Finding a crystal with a chosen Debye temperature among crystals of three elements

We have 12 crystals of three elements. We want one with a Debye temperature of 507.48 K, give or take 20.00 K. Each candidate is calculated in turn, using PBEsol in the unnamed plane-wave code. Earlier calculations give the mean nearest-neighbour distance of each candidate. They are listed below.

```
candidate                 mean nearest-neighbour distance (Å)
Sc4AlN5 (C2/m)                                           2.17
PdIrO2 (R-3m)                                            2.00
TiMo2N (P4/nmm)                                          2.18
In7As6P (R3m)                                            2.62
WSiN2 (P3m1)                                             1.82
SiSn3O8 (P2)                                             1.90
Ru3WO8 (Immm)                                            1.93
Zn3Te2S (P3m1)                                           2.47
KPdF3 (cubic perovskite)                                 2.29
In2NiS4 (spinel)                                         2.33
GeSn2Pb2 (Imm2)                                          2.79
WMo2Si6 (C222)                                           2.55
```

We can use a trend seen in crystals of three elements. Those with a larger mean nearest-neighbour distance mostly have a lower Debye temperature.

We start with PdIrO2. The result is 308.89 K. Since the value is too low, a crystal with a smaller mean nearest-neighbour distance is chosen next. This is WSiN2, with 1.82 Å, and it gives 549.11 K. A linear estimate gives a mean nearest-neighbour distance of about 1.85 Å. We choose SiSn3O8, whose mean nearest-neighbour distance of 1.90 Å is the closest remaining. The calculation gives 573.57 K. The result for SiSn3O8 moved away from the target. This goes against the rule of thumb. So the mean nearest-neighbour distance is not all that counts. We carry on. Since the value exceeds the target, the next candidate should have a larger mean nearest-neighbour distance. This is Ru3WO8, at 1.93 Å, which yields 515.45 K. So this is the crystal that matches the target of 507.48 K. The search ends.